This search looks for the number of layers that gives ZrS2 (CdI2 type) a band gap of 0.887 eV, within 0.010 eV. Each run is a calculation with LDA in GPAW. The atomic positions and cells come from an earlier relaxation with PBE+D3(BJ). The calculations could be run only at 1, 2, 3 and 5 layers.

The search begins at 5 layers, which gives 0.642 eV.

The first result, from an end of the range, was too low. All remaining settings lie on one side of it. The next choice is 3 layers. That run returns 0.758 eV.

The last step went the right way, but not far enough. The next run goes further, to 2 layers, and gives 0.796 eV.

That was the right direction, just too short a step. So we push on to 1 layer. The result is 0.881 eV.

This meets the target closely enough, and the search ends.